### The transverse strain of PdBrCl (Cc) as a function of strain along [100] under uniaxial stress

We searched for the strain along [100] under uniaxial stress that brings the transverse strain of PdBrCl (Cc) to -0.226 % within 0.040 %, calculating each setting with rev-vdW-DF2 in VASP 6.6.1. Calculations are available only at -2, -1, +1 and +2 %, so the answer is limited to these settings.

We started at -1 %, which gives 0.227 %. So far the result is too high. Because a crystal that is stretched in one direction usually shrinks across it, the search continued with +2 % and obtained -0.385 %. A linear estimate from the last two runs points to about +1.2 %. We used +1 %, as near to this as possible, and found -0.204 %. That is close enough to the target, -0.226 %, and the search stops here after three runs.